Pressure needed for a chosen lattice parameter b in In3Sb2N (Immm)

This search finds the pressure for which the lattice parameter b of In3Sb2N (Immm) equals 5.3685 Å within 0.0040 Å. Calculations: PBE+D3(BJ), VASP. The available settings are 0, 1.5, 3 and 4.5 GPa. No other settings can be run.

The first run, at 4.5 GPa, gives 5.3361 Å.
So far the result is too low. We know that pressure usually shortens the lattice parameters. This points to 3 GPa, which gives 5.3598 Å.
The last step went the right way but not far enough. The next run, at 0 GPa, gives 5.3879 Å.
A straight line through the last two runs reaches the target near 2.1 GPa. The closest available setting is 1.5 GPa, which gives 5.3806 Å.
Between 1.5 GPa and 3 GPa there is no further setting to try. Their results enclose the target of 5.3685 Å, yet neither meets the tolerance. The best is 3 GPa, at 5.3598 Å. A linear estimate puts the target at about 2.4 GPa.